**Searching crystals that contain selenium for a given bulk modulus**

Consider 13 crystals that contain selenium. Using PET-OMAD-S in UPET, we calculate the bulk modulus candidate by candidate until one reaches 41.0 GPa within 1.0 GPa. We start from what earlier calculations have already established, namely the volume per atom of each candidate, given in the table that follows.

```
candidate,volume per atom (Å³)
Zn6Te2SeS3 (P31m),22.53
AlGaSeS2 (Cm),19.75
CaMoSe4 (I4_1/a),26.25
GaInSe2 (Pmn2_1),23.97
CdPbSe2 (Cm),25.20
Zn3Hg2SeS4 (R3m),22.15
SrLi4Se2Br2 (P4/mmm),24.96
Cd4Se3S (Cm),27.27
Ag2HgSnSe3S (Cm),26.41
Mg6Se5S (Cm),25.52
Cd2HgSeS2 (Imm2),26.00
Cu2HgPbSeS3 (Cm),22.37
In3AgSbAsSe2 (Pm),29.29
```

Earlier results for crystals that contain selenium show that volume per atom and bulk modulus mostly move in opposite directions, so that a larger volume per atom tends to go with a smaller value of bulk modulus. We use this to guide the choice among the candidates.

First we calculate SrLi4Se2Br2 and obtain a bulk modulus of 25.4 GPa. That falls short, so we pick a candidate with a smaller volume per atom, namely Zn3Hg2SeS4 (22.15 Å³), which yields 65.0 GPa. The straight line through the two latest results meets the target at a volume per atom of about 23.85 Å³. Among the remaining crystals GaInSe2, with 23.97 Å³, is closest, and its result is 28.9 GPa. Joining the last two results by a straight line, we expect the target near a volume per atom of 23.36 Å³. The closest remaining candidate is Zn6Te2SeS3, at 22.53 Å³, which yields 61.5 GPa. Having completed four runs, we can state the outcome of the exercise. The rule of the search, read against the results obtained, requires a volume per atom between 22.53 Å³ and 23.97 Å³ if the crystal is to reach 41.0 GPa. Since none of the remaining candidates has a volume per atom in that range, the search stops here without a match, the nearest result being 28.9 GPa for GaInSe2.